To find the pressure at which Ti4Si3Ge (P2/m) has a mean nearest-neighbour distance of 2.5718 Å (within 0.0020 Å), calculations were run with PBEsol using VASP. Within this data set, results can only be looked up at 0, 5, 10 and 15 GPa.

A first run is made at 0 GPa. It gives 2.5981 Å. At this point the value is too high. The search continues on the side given by the fact that pressure usually brings the atoms closer together, which leads to 5 GPa and a result of 2.5849 Å.

The last two runs define a straight line that meets the target at about 10.0 GPa. The nearest setting available is 10 GPa, where the calculation gives 2.5711 Å. Since this falls within the tolerance, the search is complete.

The table below lists all of the runs described above, in the order in which they were made.

| pressure (GPa) | mean nearest-neighbour distance (Å) |
|---|---|
| 0 | 2.5981 |
| 5 | 2.5849 |
| 10 | 2.5711 |